The search concerns Ti2MnCdO6 (R3): which biaxial strain in the (0001) plane gives a density of 5.192 g/cm³, within 0.009 g/cm³? It is carried out with PBE in Quantum ESPRESSO 7.5. Only the settings -0.75, 0, +0.75 and +1.5 % can be used for runs.

The first run is made at +0.75 %. Result: 5.134 g/cm³. So far the result is too low. It is known that stretching a crystal usually lowers its density. The next setting was therefore 0 %, which gave 5.176 g/cm³. The last step went the right way, but not far enough. Further on, -0.75 % gives 5.220 g/cm³. A target of 5.192 g/cm³ falls between the results of the adjacent settings -0.75 % and 0 %. Both miss the tolerance. The best available is 0 %, at 5.176 g/cm³. The target is reached at about -0.27 % on a straight line between the two results.

A summary of every run is given below, in the order of execution.

```
strain (%)	density (g/cm³)
0.75	5.134
0	5.176
-0.75	5.220
```